## Finding the share of Sr replaced by Ba that gives SrO (rock salt) a chosen maximum zone-centre vibration frequency

Our goal: tune the share of Sr replaced by Ba until the maximum zone-centre vibration frequency of SrO (rock salt) comes to 169.4 cm⁻¹, to within 7.0 cm⁻¹. Each run is a PBEsol calculation done in VASP 6.6.1. Keep in mind that runs are possible only at 0, 50, 75 and 100 %, and at no other setting.

Starting at 75 %, we get 218.3 cm⁻¹.

The result is too high, and we need a second point to know which way to move. At 50 % we get 273.7 cm⁻¹.

A straight line through the two most recent points crosses the target at about 97 %. Running at the nearest setting, 100 %, gives 168.0 cm⁻¹.

That falls within the tolerance, so we are done.

The table below lists every run from this section, in the order we ran them.

```json
[
  {"share replaced (%)": 75, "max. vibration at Γ (cm⁻¹)": 218.3},
  {"share replaced (%)": 50, "max. vibration at Γ (cm⁻¹)": 273.7},
  {"share replaced (%)": 100, "max. vibration at Γ (cm⁻¹)": 168.0}
]
```